Calculations with PBE in VASP, performed for one candidate at a time, were used to find which of 12 crystals of space group P6/mmm has a density of 5.06 g/cm³, within 0.30 g/cm³.

The table below lists the known mean atomic mass of each candidate.

```
candidate  mean atomic mass (u)
CuRe2                     145.3
YHgTe2                    136.2
LiNbO3                     29.6
Be4Pt2Os                   88.1
InH3                       29.5
Ti3O4                      29.7
SnTe                      123.2
Zr3H                       68.7
SrAl2Te3                   87.4
Cs2Ru                     122.3
ZnCd3Te2                  109.6
La3Si2F                    82.0
```

Among crystals of space group P6/mmm, a higher mean atomic mass has mostly gone with a higher density in earlier results. The search was guided by this relation.

With Cs2Ru as the first candidate, the density is 5.50 g/cm³.

Being too high, the value calls for a lower mean atomic mass. For ZnCd3Te2, with 109.6 u, the result is 5.30 g/cm³.

Accordingly, this is the crystal being sought, found after two runs.